**Volume per atom of ScVSiGe (Pmc2_1) as a function of biaxial strain in the (100) plane**

We want the biaxial strain in the (100) plane at which ScVSiGe (Pmc2_1) has a volume per atom of 15.455 Å³, with a tolerance of 0.020 Å³. Each run is a PBEsol calculation in GPAW. For this question, the set of allowed settings is fixed: -2.4, -1.6, -0.8 and 0 %.

The first run, at 0 %, gives 15.600 Å³.

The next run uses −0.8 % and gives 15.461 Å³. This choice follows from two facts: the value so far is too high, and stretching a crystal usually gives it more volume. The value is close enough to the target of 15.455 Å³, so no further run is needed.